Finding the pressure at which FeSi (P2_13) reaches a target change in volume per atom

The change in volume per atom of FeSi (P2_13) is to be brought to −1.7 %, within 0.1 %, by choosing the pressure. The calculations use GPAW 26.7.0 with PBE. Calculations can be done at 2, 4, 6 and 8 GPa and at no other setting.

A first calculation at 2 GPa yields −0.9 %. A value that is too high at the outermost setting leaves a single direction open. The search therefore continues with 4 GPa and obtains −1.7 %. This is within the tolerance, and the search ends.